Dependence of the volume per atom of AlGa2As2P (I-4m2) on biaxial strain in the (100) plane

Target: volume per atom of AlGa2As2P (I-4m2) equal to 21.2 Å³ (tolerance 0.1 Å³). Varied: biaxial strain in the (100) plane. Method: PBEsol, VASP. Runs exist for -3.6, -2.4, -1.2 and 0 % only. Other settings are not covered.

Starting value: 21.9 Å³ at 0 %. Value so far: too high. Physically, stretching a crystal usually gives it more volume. The search therefore moves to -1.2 %, with the result 21.5 Å³. The last two runs, joined by a straight line, give an estimate of -2.1 %. At -2.4 %, the nearest setting available, the result is 21.2 Å³. This is within the tolerance, and the search ends.